At which pressure does the maximum zone-centre phonon frequency without LO shift of Mg2Sn (antifluorite) reach 262.26 cm⁻¹, within 2.00 cm⁻¹? Calculations with PBE in SIESTA answer this. The available runs use 0, 0.5, 1 and 2 GPa, and nothing lies in between.

At 0 GPa, the first calculation yields 229.80 cm⁻¹. The search starts at the end of the available range, but the value there is too low. As a result, every remaining candidate lies on one side, and 1 GPa comes next. It yields 249.54 cm⁻¹. A straight line through the last two runs reaches the target at about 1.64 GPa. The nearest available setting is 2 GPa, and it gives 262.20 cm⁻¹. With this value inside the tolerance, no further run is needed.